Our task is to locate the biaxial strain in the (0001) plane that brings the band gap of GaAlAs2 (R3m) to 0.78 eV, within 0.02 eV, by means of PBE calculations in GPAW. Runs may be carried out at -1, 0, +1 and +2 %, and at no other settings.

We begin at +1 %, which yields 0.50 eV. The result lies below the target. To learn in which direction to move, we make a second run at +2 % and obtain 0.31 eV. Since the last step went the wrong way, we reverse direction and try 0 %. This gives 0.68 eV. From a linear estimate based on the last two runs, the target should be reached at about −0.5 %. The run at −1 %, the nearest possible setting, gives 0.77 eV. The result is within the tolerance, so the target of 0.78 eV is met and no further runs are needed.